The search covers 12 gallium-doped crystals that contain sulfur, looking for a substitution energy of 1.130 eV give or take 0.080 eV. Each candidate is calculated in turn, with PBEsol in VASP 6.6.1. Earlier calculations give the change in volume per atom of each candidate, as listed below.

```
candidate	crystal structure	defect	change in volume (%)
CsRbSCl6	F-43m	Ga-doped, cell of 36 atoms	-0.44
ZnCd3Se2S2	P3m1	Ga-doped, cell of 32 atoms	1.12
Cd2SeS	P3m1	Ga-doped, cell of 32 atoms	-0.18
HfSnS4	Imma	Ga-doped, cell of 24 atoms	-2.44
Hg2TeS	P3m1	Ga-doped, cell of 36 atoms	-0.53
FeCu2GeS4	I-42m	Ga-doped, cell of 32 atoms	-0.03
CdS	wurtzite	Ga-doped, cell of 36 atoms	-0.31
Zn3Hg2Se3S2	R3m	Ga-doped, cell of 30 atoms	-0.50
Zn4SeS3	P-43m	Ga-doped, cell of 32 atoms	1.31
In2S3	P6_1	Ga-doped, cell of 30 atoms	-1.54
Cu2HgSiS4	Pmn2_1	Ga-doped, cell of 32 atoms	-0.52
MgZnCd2S4	P3m1	Ga-doped, cell of 32 atoms	1.16
```

Among gallium-doped crystals that contain sulfur, a larger change in volume per atom has mostly gone with a higher substitution energy in earlier results. The search uses this as a guide, within gallium-doped crystals that contain sulfur.

The search starts with Ga-doped Cu2HgSiS4, whose substitution energy comes out at 0.037 eV. Below the target, so the search moves to a larger change in volume per atom. Ga-doped ZnCd3Se2S2, with 1.12 %, gives 0.834 eV. The result falls short. Choosing a larger change in volume per atom leads to Ga-doped Zn4SeS3 (1.31 %), which gives 1.527 eV. Above the target, so the search moves to a smaller change in volume per atom. Ga-doped MgZnCd2S4, with 1.16 %, gives 1.098 eV. This is the crystal in question, and the search ends.